**Finding the right biaxial strain in the (11-20) plane for a chosen minimum direct gap in AlN (wurtzite)**

At what biaxial strain in the (11-20) plane does the minimum direct gap of AlN (wurtzite) reach 4.399 eV, to within 0.008 eV? Calculations with PBE+D3(BJ) in SIESTA answer the question. Any answer has to come from a short list, since runs are available at -4.5, -3, -1.5 and 0 % and nowhere in between.

The opening run is made at 0 % and returns 4.290 eV.

The search began at an extreme setting, and the result came out too low. That leaves settings on one side only. Trying −1.5 % next gives 4.396 eV. Close enough to the target of 4.399 eV, that result ends the search.